Target for this series: a mean nearest-neighbour distance of 2.434 Å for SiGe7 (P-43m), within 0.002 Å, by adjusting the biaxial strain in the (110) plane. Calculations are done with r2SCAN in GPAW. Calculations could be carried out only at the following settings: -2, -1, 0, +1 and +2 %.

A first calculation was made at +2 %. It gave 2.453 Å. The present result is too high, and because stretching a crystal usually moves its atoms apart, the appropriate side of the range is clear. The next run, at +1 %, returned 2.443 Å. The last two results, joined by a straight line, indicate roughly +0.1 %. At 0 %, the closest setting, the result was 2.433 Å. The result agrees with the target of 2.434 Å within the tolerance, so no further runs are needed. The search took three runs.